### Candidates for a target elastic constant C11 among crystals of space group P-3m1

This memo records a search among 10 crystals of space group P-3m1 for an elastic constant C11 of 414.10 GPa within 20.00 GPa, calculating one candidate at a time with PET-OMat-S in UPET 0.3.1. Candidate volumes per atom from earlier calculations are tabulated below.

| candidate | volume per atom (Å³) |
|---|---|
| YMn2Sb2 | 24.40 |
| Pd3Ir | 15.04 |
| Ta2WC3 | 10.98 |
| ZrHf5N6 | 11.74 |
| Ta2VC3 | 10.53 |
| Zr2Nb4C3 | 15.18 |
| Nb2GaAsS4 | 19.95 |
| Ta2Mo | 17.37 |
| AuPd5Sn6 | 21.17 |
| VCrAs2 | 15.83 |

Earlier results for crystals of space group P-3m1 show that a larger volume per atom mostly goes with a lower elastic constant C11. This guides the choice among crystals of space group P-3m1.

1. The search starts with AuPd5Sn6, which gives 103.99 GPa.
2. Since the value falls short of the target, ZrHf5N6 is chosen next for its smaller volume per atom of 11.74 Å³. Result: 420.29 GPa.

The target of 414.10 GPa is met by this crystal, and the search stops here.